We look for the pressure at which the lattice parameter a of AlGa2BN4 (P3m1) reaches 2.9899 Å within 0.0020 Å, and answer this with PBEsol calculations in VASP 6.6.1. The available settings are 0, 2, 4, 6 and 8 GPa, and no others.

We start at 0 GPa and obtain 3.0203 Å.

The current result is too high. It is known that pressure usually shortens the lattice parameters. The search accordingly steps to 2 GPa, where the value becomes 3.0101 Å.

From a linear estimate through the last two runs, the target lies at about 6.0 GPa. The closest setting we can use is 6 GPa, which gives 2.9909 Å.

The result meets the target within the tolerance, and the search stops after three runs.

The following table gathers all runs from this section in the order of their execution.

```
pressure (GPa)   a (Å)
0               3.0203
2               3.0101
6               2.9909
```